The question here is at which biaxial strain in the (001) plane the Fermi velocity of Mo (bcc) reaches 7.78 ×10⁵ m/s, within 0.01 ×10⁵ m/s. I answered it with optB88-vdW calculations in CP2K. The relaxation of the structures was done separately, with PBE, before these calculations. Keep in mind that we can run it at -0.75, 0, +0.75 and +1.5 %, and at no other setting.

I started at 0 %, which gave 7.97 ×10⁵ m/s. This is above the target, but a single run doesn't show which way to move. A second run at -0.75 % gave 8.05 ×10⁵ m/s.

Drawing a straight line through the last two results puts the target at roughly +1.78 %. The closest setting I could use was +1.5 %, and it gave 7.77 ×10⁵ m/s. This result is close enough to 7.78 ×10⁵ m/s, so no further runs are needed. The search took three runs in total.

Here are all the runs described above, in the order I made them.

\begin{tabular}{lr}
\hline
strain (\%) & mean Fermi velocity (×10⁵ m/s) \\
\hline
0 & 7.97 \\
-0.75 & 8.05 \\
1.5 & 7.77 \\
\hline
\end{tabular}